Using VASP at the r2SCAN level, I search for the strain along [001] under uniaxial stress that brings the density of TaAgW3 (Cm) to 16.75 g/cm³, with a tolerance of 0.01 g/cm³. The settings available to me were -2, -1, 0, +1 and +2 %, and I have no results in between.

At +1 %, the first calculation yields 16.83 g/cm³.

At this point my result was too high. It is known that stretching a crystal usually lowers its density, so the next setting I chose was +2 %, and it yielded 16.76 g/cm³. The result agrees with 16.75 g/cm³ within the tolerance, which concluded the search. In total I made two runs.